# Determination of the pressure that yields a prescribed density in VHI (P6_3/mmc)

Calculations with PBE in GPAW 26.7.0 are used to find the pressure for which VHI (P6_3/mmc) attains a density of 4.56 g/cm³, to within 0.03 g/cm³. The settings considered here are restricted to 0, 2, 4 and 6 GPa.

The search is begun at 0 GPa, where 4.17 g/cm³ is found. It is known that pressure raises the density. With the current value too low, the calculation was therefore repeated at 2 GPa, which yielded 4.38 g/cm³. From a straight line through the two most recent results, the target is expected at about 3.7 GPa. The run is made at 4 GPa, the nearest available setting, and gives 4.57 g/cm³. With this value, the target of 4.56 g/cm³ is met within the tolerance, so the search was ended after three runs.